# Screening of films that contain arsenic for a target electron affinity

Of 9 films that contain arsenic, one is sought whose electron affinity comes to 3.64 eV, within 0.07 eV. Each candidate is calculated in turn with PBEsol in GPAW.

The band gap of each candidate is known from earlier calculations and is listed below.

\begin{tabular}{lrrr}
\hline
candidate & crystal structure & film & band gap (eV) \\
\hline
Ga5InAs6(010) & Cm & 12.2 Å & 0.805 \\
Al4SbAs2P(010) & Cm & 4.1 Å & 1.794 \\
AlInAs2(11-20) & R3m & 6.2 Å & 0.363 \\
GaInSbAs(11-20) & P3m1 & 6.5 Å & 0.667 \\
Al2Ga4Sb3As3(010) & Cm & 12.5 Å & 0.598 \\
K2Be2AsP(11-20) & P-6m2 & 5.7 Å & 1.438 \\
Al2InAsP2(010) & Imm2 & 12.0 Å & 0.737 \\
GaAs(110) & zinc blende & 18.1 Å & 0.799 \\
Ba2CdAs2(100) & Cmc2\_1 & 6.8 Å & 0.657 \\
\hline
\end{tabular}

The search is guided by a trend seen in earlier results for films that contain arsenic: where the band gap is larger, the electron affinity is mostly smaller.

The search starts with Al2InAsP2(010), which gives 4.50 eV.

Since the value lies above the target, Ga5InAs6(010) is chosen next for its larger band gap of 0.805 eV. It yields 4.14 eV.

To lower the result, a crystal with a larger band gap is taken: K2Be2AsP(11-20) (1.438 eV). Its result is 2.53 eV.

No untried candidate has a band gap between 0.805 eV and 1.438 eV, the range in which the results and the search rule place the wanted crystal. The search therefore stops without a find. Of the crystals computed, Ga5InAs6(010) came closest, at 4.14 eV.